Ionisation energy as a selection criterion for films with (11-20) faces

Among 14 films with (11-20) faces, one is sought whose ionisation energy lies within 0.060 eV of 6.241 eV. The ionisation energy is obtained candidate by candidate from PBE+D3 calculations in GPAW. The calculations start from structures relaxed beforehand with PBE. Values of the band gap from earlier calculations are given for each candidate in the table below.

| candidate | crystal structure | film | band gap (eV) |
|---|---|---|---|
| ZnS(11-20) | wurtzite | 7.7 Å | 2.67 |
| Hg2PBr(11-20) | R3m | 8.7 Å | 1.32 |
| In3SbAsP(11-20) | P3m1 | 4.4 Å | 1.52 |
| Ga2InSbAs2(11-20) | P3m1 | 8.6 Å | 0.89 |
| Ga2PN(11-20) | – | 8 Å, N at the surface | 0.84 |
| Mg2AsI(11-20) | R3m | 8.9 Å | 1.32 |
| GaP(11-20) | – | 8 Å, P at the surface | 1.82 |
| Zn2TeSe(11-20) | P3m1 | 8.4 Å | 1.85 |
| GaInAsN(11-20) | P3m1 | 7.4 Å | 0.32 |
| LiCuCl2(11-20) | P3m1 | 5.8 Å | 2.45 |
| Sr2IBrCl2(11-20) | R3m | 9.6 Å | 3.75 |
| ZnCdTe2(11-20) | P3m1 | 6.7 Å | 1.93 |
| Al2PN(11-20) | P3m1 | 5.2 Å | 1.42 |
| AlInSbP(11-20) | P3m1 | 4.3 Å | 1.56 |

In earlier results for films with (11-20) faces, those with a larger band gap have mostly shown a higher ionisation energy. The search makes use of this. Ga2PN(11-20) is taken first. Its ionisation energy is 5.147 eV. With the result below the target, ZnS(11-20) follows, having a band gap of 2.67 eV, which is larger. Its result is 6.276 eV. That result is within the tolerance, and this crystal is therefore the one sought.